The task is to identify which of 12 crystals of two elements has a band gap within 0.20 eV of 0.86 eV, calculating the band gap with BLYP in VASP for one candidate at a time. The structures had been relaxed with PBE before these calculations. Known values of mean atomic mass for all candidates:

| candidate | structure | mean atomic mass (u) |
|---|---|---|
| SiO2 | P4_12_12 | 20 |
| CrSi2 | P6_222 | 36 |
| Sn3N4 | P6_3/m | 59 |
| CO2 | P4_12_12 | 15 |
| FeNi3 | Cu3Au type | 58 |
| CoGe | C2/m | 66 |
| Sn3N4 | P31c | 59 |
| GeSn | R-3m | 96 |
| ZnO | rock salt | 41 |
| Si3N4 | I-43d | 20 |
| ScP | rock salt | 38 |
| GeO2 | I-4m2 | 35 |

Within crystals of two elements, earlier results link a higher mean atomic mass to a smaller band gap in most cases. Candidates are chosen with this in mind.

First, Sn3N4 (P31c) is calculated. Its band gap is 0.17 eV. The result falls short of the target. Moving to a lower mean atomic mass, we take FeNi3 (58 u), which gives 0.00 eV. For FeNi3, the rule of thumb fails: the result moved away from the target. The mean atomic mass alone does not settle the matter, so the search goes on. Since the value is below the target, the next candidate has a lower mean atomic mass: ZnO at 41 u, giving 0.92 eV. With this result the crystal in question is found, after three runs.